Finding a crystal with the wanted formation energy among crystals that contain tungsten

I looked for a crystal among 11 crystals that contain tungsten with a formation energy of -1.4139 eV/atom, give or take 0.0500 eV/atom. Each candidate was calculated in turn with rev-vdW-DF2 in VASP. Known mean atomic mass of the candidates:

| candidate | structure | mean atomic mass (u) |
|---|---|---|
| WPBr | P-6m2 | 98.24 |
| W4Te5S3 | Pm | 122.46 |
| TaVW2S8 | Imm2 | 71.34 |
| HfWSe4 | P3m1 | 113.04 |
| WMoS4 | Pmma | 68.01 |
| TiWTe3S | P-3m1 | 107.76 |
| WTeO6 | Pmma | 50.93 |
| PtWS4 | C2/m | 84.53 |
| W4Te5Se3 | P3m1 | 134.19 |
| WSnTe4 | P3m1 | 135.49 |
| VWTe3Se | P3m1 | 116.09 |

Earlier results for crystals that contain tungsten show that those with a higher mean atomic mass mostly have a higher formation energy. I used this to guide the choice.

For PtWS4, the first one I calculated, the formation energy is -0.4349 eV/atom.

Since the result is above the target, I picked WTeO6, with a lower mean atomic mass of 50.93 u. Its result is -1.4134 eV/atom.

That is close enough to -1.4139 eV/atom, so the search ends with this crystal.